We looked for the biaxial strain in the (11-20) plane at which the density of NiBiO3 (R3c) comes to 8.782 g/cm³, allowing a tolerance of 0.020 g/cm³. Each run used PBE in VASP 6.6.1. Calculations are available only at the following settings: 0, +1.5, +3 and +4.5 %.

A first calculation at 0 % yields 8.914 g/cm³. The value so far is too high. Since stretching a crystal usually lowers its density, the next setting to try is +3 %, which gives 8.625 g/cm³.

A straight-line estimate through the last two runs lands at about +1.4 %. Since +1.5 % is the nearest available setting, that was run next, giving 8.768 g/cm³. The search is finished: the result lies within the tolerance, reached in three runs.